The question is which biaxial strain in the (001) plane gives W2Mo2Te7Se (Pm) a strain normal to the plane of -2.221 %, within 0.300 %. Runs at several settings with PBE+D3(BJ) in VASP answer it. For reference, the available settings are -2, -1, +1 and +2 %, and no others.

The first run, at -1 %, gives 1.869 %. The value so far is too high. Since a crystal that is stretched in a plane usually gets thinner across it, the next run moves to +2 %, which gives -2.216 %. The result meets the target within the tolerance, which ends the search after two runs.